**Searching crystals of two elements for a given minimum direct gap**

This search goes through 10 crystals of two elements for a minimum direct gap of 0.81 eV, within 0.20 eV. AM05 calculations in SIESTA 5.4.2 treat one candidate at a time. Atomic positions and cells were first relaxed with PBEsol.

For every candidate the mean atomic mass is known in advance:

| candidate | mean atomic mass (u) |
|---|---|
| SiC (R3m) | 20 |
| AlP (wurtzite) | 29 |
| SiO2 (P6_3/mmc) | 20 |
| SiGe (C2/c) | 50 |
| SiO2 (P6_222) | 20 |
| In2O3 (R-3c) | 56 |
| Si7Ge (R3m) | 34 |
| Si3N4 (P31c) | 20 |
| BeO (wurtzite) | 13 |
| ScN (P6_3/mmc) | 29 |

In earlier results for crystals of two elements, mean atomic mass and minimum direct gap mostly move in opposite directions. A candidate with a higher mean atomic mass is therefore expected to have a smaller minimum direct gap.

For SiO2 (P6_222), the first candidate, the minimum direct gap comes out as 5.89 eV. Above the target. SiGe has a higher mean atomic mass, 50 u, and gives 0.70 eV. That matches 0.81 eV within the tolerance. The search stops after two runs.